### Selecting among crystals of two elements by Sommerfeld coefficient

Target: a Sommerfeld coefficient of 12.04 mJ/(K²·mol of atoms), within 0.10 mJ/(K²·mol of atoms). Candidates: 11 crystals of two elements. Method: PBEsol+DMFT in w2dynamics 1.1.5 on the bands of Quantum ESPRESSO 7.5, one crystal per run. Before these calculations, all structures had been relaxed with r2SCAN. DMFT describes the paramagnet at 600 K.

Earlier calculations give the following values of quasiparticle mass enhancement for the candidates:

```
candidate  structure  mass enhancement
TiSi2           Fddd               1.1
ScTi5          P-62m               1.2
AgPd            R-3m               1.0
Ta3Mo2        I4/mmm               1.1
V3W            Fm-3m               1.3
Ta2Mo3        I4/mmm               1.1
RhSn           P2_13               1.1
VO2             Pbca               5.2
Ti2Ni         I4/mcm               1.2
VS         NiAs type               1.5
Nb15In         Pm-3m               1.1
```

In earlier results for crystals of two elements, candidates with a larger quasiparticle mass enhancement mostly showed a larger Sommerfeld coefficient. That trend guides the selection here.

Starting with Nb15In, we obtain 3.08 mJ/(K²·mol of atoms). Since the value is too low, the next choice is VO2, whose quasiparticle mass enhancement of 5.2 is larger. It yields 12.03 mJ/(K²·mol of atoms). That result is within the tolerance, so this crystal is the one sought.